At what biaxial strain in the (100) plane would the strain normal to the plane of AuRuGe2 (Pmn2_1) reach 2.4 %, within 0.3 %? Calculations with PBEsol in GPAW were used to find out. Only a fixed set of settings was available for the simulations: -2, -1, +1 and +2 %.

A first calculation at +1 % yielded -1.4 %.

The value so far was too low. Since a crystal that is stretched in a plane usually gets thinner across it, the next run used -1 %, which gave 1.2 %.

The last two runs, joined by a straight line, pointed to roughly -1.9 %. At -2 %, the closest setting on offer, the result was 2.4 %.

With that, the target of 2.4 % was met, and the search stopped.